Question: at which pressure does the width of the top valence band of BeSe (zinc blende) reach 3.66 eV, within 0.03 eV? Calculations with PBEsol in the unnamed code are used to answer it. For this search, runs are limited to -2, -1, 0, 0.3, 0.7, 1.5, 3, 5, 7.5 and 10 GPa.

Starting point: 7.5 GPa, with a result of 3.79 eV. Above target. To find the direction, the next run is made at 10 GPa, which gives 3.91 eV. Fitting a straight line to the last two results puts the target near 4.79 GPa. The run is made at 5 GPa, the nearest available setting, and gives 3.66 eV. The value is within the tolerance. The search ends.